# Locating the pressure that yields a desired mean nearest-neighbour distance for In3Ag3Bi2 (Pm)

This section locates the pressure at which the calculated mean nearest-neighbour distance of In3Ag3Bi2 (Pm) equals 2.89 Å, within 0.01 Å. All runs use r2SCAN in VASP. Only the settings 0, 1.5, 3, 4.5 and 6 GPa are admissible for the calculations.

The first run, at 6 GPa, gives 2.85 Å.

4.5 GPa is chosen next because the value is too low and pressure usually brings the atoms closer together. This run gives 2.86 Å.

Drawing a straight line through the last two results points to about 0.0 GPa. The run at 0 GPa, closest to this, gives 2.91 Å.

Linear estimation from the two latest runs gives about 1.8 GPa. The nearest available setting is 1.5 GPa, which returns 2.89 Å.

This lies within the tolerance, and the search ends after four runs.